## Search over the biaxial strain in the (0001) plane for a target band gap of ZrS2 (CdI2 type)

The question was at which biaxial strain in the (0001) plane ZrS2 (CdI2 type) would have a band gap of 0.190 eV, to within 0.020 eV. Calculations with LDA in SIESTA 5.4.2 were used to answer it. Because runs were possible at -4.5, -3, -1.5 and 0 % only, the search was restricted to this set of settings.

The search began at 0 %, with a result of 0.386 eV.

Since the first run had been at the end of the available settings and its value was too high, the remaining candidates all lay on one side. Running -3 % next gave 0.177 eV.

The result was within the tolerance, and the search ended here after two runs.

By interpolating between the runs, I estimated that exactly 0.190 eV would be reached at about -2.81 %.